### Selecting from crystals that contain potassium by effective electron mass

One candidate at a time, the effective electron mass of 9 crystals that contain potassium is calculated with rSCAN in GPAW until one lies within 0.02 mₑ of 0.11 mₑ. The crystal structures had been relaxed with r2SCAN before these calculations. From earlier calculations, the band gaps of the candidates are as follows.

```
candidate,structure,band gap (eV)
KGeI3,R3m,1.271
CsK3F4,Pm-3m,5.703
KSnSb,P6_3mc,0.498
KSnAs,P6_3mc,0.631
KF,rock salt,6.859
Cs3KF4,Pm-3m,5.826
CsKF2,P4/mmm,5.684
K2CdCl4,I4/mmm,3.894
CsKGe2I6,R3m,1.180
```

Among crystals that contain potassium, a larger band gap has mostly gone with a larger effective electron mass in earlier results. The choice of candidates follows this trend.

1. For CsKGe2I6, the first candidate, the effective electron mass comes out as 0.33 mₑ.
2. With the result too high, KSnSb is chosen for its smaller band gap of 0.498 eV. It yields 0.10 mₑ.

With this result, the crystal sought has been found.